The goal is a mean nearest-neighbour distance of 2.5264 Å for Li2Se (antifluorite), with a tolerance of 0.0008 Å. We vary the thickness of a film with (111) faces and calculate each case with PBEsol+D3 in SIESTA 5.4.2. The choice is restricted. Runs are possible at 6.9, 10.3, 13.7 and 17.2 Å, and not at values in between.

The search begins at 6.9 Å, and this run gives 2.5206 Å. The opening run, at one extreme of the settings, fell short of the target. Because of this, only settings on one side are left. We try 10.3 Å next and obtain 2.5268 Å. At 10.3 Å we obtain 2.5268 Å, and the target is met. In total the search took two runs.